The aim was to find the strain along [100] under uniaxial stress at which the uniaxial stress of HfTiNb2O8 (Pm) reached 3.7 GPa, within 0.3 GPa. This was determined by calculations with r2SCAN in VASP. Calculations could be carried out only at -2.4, -1.2, +1.2 and +2.4 %.

The search began at -2.4 %, where the calculation gave -3.1 GPa. The result up to this point was too low. Because more stretching needs more tensile stress, the setting was changed to +1.2 %. This gave 1.7 GPa.

From the last two runs, a linear estimate placed the target at roughly +2.7 %. The nearest setting available was +2.4 %, which gave 3.6 GPa. This was within the tolerance, and the search ended.